The question is which of 12 films that contain palladium has a density of states near the Fermi level of 0.77 states/eV per atom, within 0.05 states/eV per atom. I answer it by calculating the candidates one after another with PBE in CP2K.

Here are the known values of the mean nearest-neighbour distance for the candidates, taken from earlier calculations.

| candidate | crystal structure | film | mean nearest-neighbour distance (Å) |
|---|---|---|---|
| AlNiPdBi(100) | Pmn2_1 | 4.2 Å | 2.48 |
| Cu2Pd7(311) | – | 10 Å, Cu at the surface | 2.65 |
| PdPtGe2(010) | Pmn2_1 | 11.6 Å | 2.53 |
| Hf2Ti2PdSi6Ge(100) | – | 9 Å, Pd at the surface | 2.54 |
| Pd2Pt3(100) | – | 8 Å, Pd at the surface | 2.71 |
| PdW2Si2Ge(001) | – | 12 Å, Pd at the surface | 2.60 |
| CoPdSi2(100) | P2_1 | 13.8 Å | 2.39 |
| LiPd(110) | CsCl type | 10.4 Å | 2.56 |
| NiPdSiGe(110) | Pmm2 | 7.0 Å | 2.45 |
| Pd3SiSn2(100) | – | 9 Å, Si at the surface | 2.59 |
| Ni3Pd5Pt2Ge10(100) | – | 9 Å, Pt at the surface | 2.47 |
| PdIrGe(100) | P4/nmm | 5.8 Å | 2.50 |

For films that contain palladium, the density of states near the Fermi level is mostly higher where the mean nearest-neighbour distance is larger, according to earlier results. This guided my choice.

First I calculated Pd2Pt3(100), and the density of states near the Fermi level is 1.71 states/eV per atom. The value is above the target. I therefore chose PdPtGe2(010), with its smaller mean nearest-neighbour distance of 2.53 Å, and got 0.35 states/eV per atom. Drawing a straight line through the two latest results suggests a mean nearest-neighbour distance of roughly 2.59 Å. The closest remaining crystal is Pd3SiSn2(100), at 2.59 Å, which yields 0.45 states/eV per atom. The value is too low. So the next pick is Cu2Pd7(311), whose mean nearest-neighbour distance is larger, at 2.65 Å. It gives 1.63 states/eV per atom. A straight line through the last two results puts the target at a mean nearest-neighbour distance of about 2.61 Å. Of the remaining candidates, PdW2Si2Ge(001) comes nearest (2.60 Å), and it gives 0.70 states/eV per atom. None of my five runs produced the crystal I was after. The results and the search rule place its mean nearest-neighbour distance between 2.60 Å and 2.65 Å, and no untried candidate on my list has a value there. The closest was PdW2Si2Ge(001), with 0.70 states/eV per atom.